**Tuning the volume per atom of AlCuO2 (R-3m) through the strain along [0001] under uniaxial stress**

Which strain along [0001] under uniaxial stress gives AlCuO2 (R-3m) a volume per atom of 9.64 Å³? We accept any result within 0.01 Å³. To find out, we run LDA calculations in SIESTA 5.4.2. Keep in mind that only a few settings are available. They are -2, -1, 0, +1 and +2 %.

At -2 %, the first calculation yields 9.50 Å³. The current value is too low. Here the physics helps, since stretching a crystal usually gives it more volume. The next setting is therefore -1 %. It gives 9.54 Å³. We are getting closer. To reach the target, we go further, to 0 %. This yields 9.58 Å³. The direction was correct, but the step was too small. So we try +1 %. The result is 9.64 Å³. This result is within the tolerance. No more runs are needed.